**Which biaxial strain in the (0001) plane gives Sb2Te2Se (R3m) the wanted density**

At which biaxial strain in the (0001) plane does the density of Sb2Te2Se (R3m) reach 6.41 g/cm³, within 0.01 g/cm³? This is answered with PBE+D4 calculations in CP2K 2026.2. Calculations can be carried out only at the following settings: -1.6, -0.8, 0, +0.8 and +1.6 %.

The first run, at +1.6 %, gives 6.31 g/cm³.

At this stage the value is too low. Given that stretching a crystal usually lowers its density, 0 % is the setting to try next, and it gives 6.40 g/cm³.

This is within the tolerance of the target, and the search ends.